On the choice of biaxial strain in the (001) plane that gives TiO2 (I4_1/amd) a desired minimum direct gap

We ask what biaxial strain in the (001) plane brings the minimum direct gap of TiO2 (I4_1/amd) to 2.38 eV, allowing a deviation of 0.01 eV. The answer is sought through calculations with PBEsol in VASP 6.6.1. The calculations, however, can be carried out only at the settings -1, 0, +1 and +2 %, and the answer must therefore be sought among these values.

The search opens with a run at 0 %, which gives 2.41 eV. Being too high, this calls for a change of setting, but its direction cannot be told from one run. A second run at +1 % gives 2.36 eV. No available setting gives a result within the tolerance. The target 2.38 eV falls between the results for the neighbouring settings 0 % and +1 %, yet both remain too far from it. Of these, +1 % comes closest, at 2.36 eV. Interpolating linearly between them, the target would be reached near +0.6 %.